For RbScO2 (P6_3/mmc), we look for the biaxial strain in the (0001) plane at which the band gap equals 4.959 eV to within 0.009 eV. Each run uses HSEsol in the unnamed plane-wave code. Before these calculations, all structures were relaxed with a different method, PBE. Runs are possible only at -4.5, -3, -1.5 and 0 %, so the answer is limited to these settings.

Starting from 0 %, the calculation returns 5.007 eV. Run one was made at the edge of the available settings. Its value was too high, which leaves settings on one side only. Setting -1.5 % comes next and gives 4.989 eV. From the last two runs, a linear estimate gives -4.0 %. At -4.5 %, the closest available setting, the result is 4.877 eV. A straight line through the last two runs reaches the target at about -2.3 %. The nearest available setting is -3 %, which gives 4.943 eV. Between the neighbouring settings -3 % and -1.5 %, the result passes 4.959 eV, but neither setting lands within the tolerance. The best available is -3 %, which gives 4.943 eV. Interpolating linearly between the two results gives an estimate of about -2.5 %.